Our task is to locate the biaxial strain in the (001) plane that brings the band gap of SiSn (Imm2) to 0.20 eV, within 0.01 eV, by means of mBJ calculations in VASP. It should be mentioned that the crystal structures had been relaxed with PBEsol before these values were calculated. Only the settings -1.2, 0, +1.2 and +2.4 % may be used for runs. Intermediate values are not accessible.

The calculation at 0 %, our starting point, gives 0.22 eV.
The value exceeds the target, but one run does not tell us which way to proceed. We therefore try +1.2 %, which gives 0.19 eV.
The result therefore meets the target within the tolerance. In total, two runs were needed.
By interpolation between the runs, a value of precisely 0.20 eV would be expected at about +0.80 %.